For LiSbS2 (P2_1/m), the share of S replaced by Se giving a lattice parameter a of 5.7065 Å (within 0.0100 Å) is determined by a series of PW91 runs in SIESTA 5.4.2. Calculations are available for 0, 25, 50, 75 and 100 % only.

Starting at 0 %, a value of 5.5739 Å is obtained. The first run was made at the extreme setting and gave a value that is too low, so only settings on one side remain. The next run, at 50 %, gives 5.7077 Å. This is within the tolerance, and the search is ended. Interpolation between the runs places exactly 5.7065 Å at about 49.6 %.